We want the density of PdPt3Si2Ge2 (Pm) to come to 11.42 g/cm³, within 0.03 g/cm³, and ask which biaxial strain in the (001) plane achieves this. The answer comes from PBE calculations in GPAW. Only the settings -2.4, -1.2, 0, +1.2 and +2.4 % are open to calculation, and no values in between can be tried.

The first run, at 0 %, gives 11.53 g/cm³. So far the value is too high. Physics gives a clear hint here: stretching a crystal usually lowers its density. Following that hint, we move to +1.2 % and obtain 11.40 g/cm³. This is within the tolerance, and the search ends here after two runs.